**Using strain along [0001] under uniaxial stress to adjust the mean nearest-neighbour distance of In2AsP (R3m)**

The goal is a mean nearest-neighbour distance of 2.5853 Å for In2AsP (R3m), with a tolerance of 0.0005 Å. We vary the strain along [0001] under uniaxial stress and calculate each case with GFN1-xTB in tblite 0.8.0. Runs can only be made at -1, -0.5, 0, +0.5 and +1 %.

The first run, at 0 %, gives 2.5899 Å. Here the result is too high. Since stretching a crystal usually moves its atoms apart, we can tell where to look rather than guess. The next run uses -1 %, and it yields 2.5851 Å. The result lies within the tolerance, so no further runs are needed. For exactly 2.5853 Å, interpolation between the runs suggests a setting of about -0.958 %.